# Search over biaxial strain in the (001) plane for a target mean nearest-neighbour distance of HfO2 (P4_2/nmc)

It is to be determined at which biaxial strain in the (001) plane the mean nearest-neighbour distance of HfO2 (P4_2/nmc) is 2.0878 Å, with a tolerance of 0.0008 Å. rVV10 calculations in Quantum ESPRESSO 7.5 are used for this. The runs are limited to 0, +0.5, +1 and +1.5 %, and no other settings can be calculated.

A first run was made at 0 %, giving 2.0716 Å. Because stretching a crystal usually moves its atoms apart, a value that is too low indicates on which side the next setting should lie. The run is therefore made with +0.5 %. It gives 2.0769 Å.

The linear estimate based on the last two runs is about +1.53 %. Since +1.5 % is the nearest available setting, it was chosen, giving 2.0877 Å. With 2.0877 Å at +1.5 %, the target is reached within the tolerance after three runs.